The pressure at which BaSrTi2O6 (Pmm2) reaches a target minimum direct gap

At which pressure does the minimum direct gap of BaSrTi2O6 (Pmm2) reach 2.106 eV, within 0.005 eV? PBEsol calculations in Quantum ESPRESSO answer this. Runs are possible at 0, 3, 6 and 9 GPa, and at no other setting.

We start at 0 GPa and obtain 2.184 eV.
We start at the end of the available settings, and the value comes out too high. The remaining settings all lie on one side, so we take 6 GPa next and find 2.105 eV.
That is close enough to the target 2.106 eV, and the search ends. It takes two runs in total.
If we interpolate between the runs, the value reaches exactly 2.106 eV at about 5.92 GPa.